We look for the biaxial strain in the (001) plane that brings the density of AuBr (P4_2/ncm) to 8.33 g/cm³ (tolerance 0.01 g/cm³), calculating with PBE+D3(BJ) in VASP 6.6.1. Keep in mind that runs are restricted to -2.4, -1.2, 0, +1.2 and +2.4 %.

Run one is at 0 % and yields 8.42 g/cm³.

We are too high at the moment. Since stretching a crystal usually lowers its density, +2.4 % is the sensible next step. It comes out at 8.29 g/cm³.

Going by a straight line through the last two results, the target should be near +1.7 %. At +1.2 %, the nearest setting, we get 8.36 g/cm³.

No setting meets the target. +1.2 % and +2.4 % are neighbours, and 8.33 g/cm³ lies between their results, but neither is within the tolerance. The closest is +1.2 %, at 8.36 g/cm³. A straight line between the two reaches 8.33 g/cm³ at about +1.7 %.